**Finding the strain along [0001] under uniaxial stress at which ZnS (wurtzite) reaches a target transverse strain**

We want a transverse strain of 0.24 % for ZnS (wurtzite), within 0.02 %. The setting to change is the strain along [0001] under uniaxial stress. All runs are PBEsol calculations in Quantum ESPRESSO 7.5. The available settings are -1, -0.5, +0.5 and +1 %. Runs at any other setting are not possible.

We begin with -0.5 % and obtain 0.12 %.

The last run gives a value that is too low. The next setting follows from the fact that a crystal that is stretched in one direction usually shrinks across it. It is -1 %, and it gives 0.25 %.

This is close enough to 0.24 %. The search ends after two runs.